## Biaxial strain in the (010) plane required for a target in-plane stress in Ge3Se4O2 (P1)

The biaxial strain in the (010) plane at which Ge3Se4O2 (P1) has an in-plane stress of 0.703 GPa (tolerance 0.100 GPa) is determined from a series of PET-OMAD-S calculations with UPET. Calculations are available only at -2.4, -1.2, +1.2 and +2.4 %.

An initial calculation at −1.2 % gives −0.747 GPa. It is known that more stretching needs more tensile stress. As the value so far is too low, the search continued with +2.4 %. The result was 1.455 GPa. A straight line through the last two runs reaches the target at about +1.2 %. The nearest available setting is +1.2 %, which gives 0.741 GPa. The deviation from the target 0.703 GPa is within the tolerance, so the search stops here.